Crystals of space group R3m that contain selenium screened by bulk modulus

Among 10 crystals of space group R3m that contain selenium, a crystal with a bulk modulus of 55 GPa, within 1 GPa, was sought. Candidates were calculated one after another with Stillinger-Weber in LAMMPS 22 Jul 2025.

The following table gives the volume per atom of the candidates, as found in earlier calculations.

```
candidate     volume per atom (Å³)
Zn4CdTeSe4                   24.77
Zn2Cd2TeSe2S                 25.75
Zn2Cd3SeS4                   23.22
Zn5TeSe4                     24.02
Cd7Se2S5                     25.63
Zn3Cd2Te3Se2                 28.06
Cd7SeS6                      25.23
Cd3Hg2SeS4                   25.52
Zn2Hg2TeSe2S                 25.79
Zn4TeSe3                     24.30
```

Earlier results for crystals of space group R3m that contain selenium had shown that those with a larger volume per atom mostly had a lower bulk modulus. This guided the choice of candidates.

Calculation began with Cd3Hg2SeS4, whose bulk modulus came out at 61 GPa. This was too high, so a crystal with a larger volume per atom came next: Zn2Hg2TeSe2S, with 25.79 Å³. It gave 67 GPa. With Zn2Hg2TeSe2S, the result went the wrong way despite the rule of thumb, which showed that the volume per atom alone did not settle the matter. The search was continued. A result that high called for a larger volume per atom. The next candidate, Zn3Cd2Te3Se2, with a volume per atom of 28.06 Å³, gave 55 GPa. This was the crystal that had been looked for, and the search ended.